At what pressure does the density of Pd (fcc) come to 11.465 g/cm³ within 0.060 g/cm³? I determined this with GFN1-xTB calculations in tblite. The available runs cover 0, 5, 10 and 20 GPa and nothing in between.

The run at 0 GPa comes out at 11.154 g/cm³. At this point the value was too low, and it is known that pressure raises the density. Following that, I tried 10 GPa, which gave 11.824 g/cm³. By a linear estimate from the last two runs, the target lies near 4.6 GPa. I run the closest available setting, 5 GPa, and get 11.506 g/cm³. That is within the tolerance, so I ended the search here after three runs.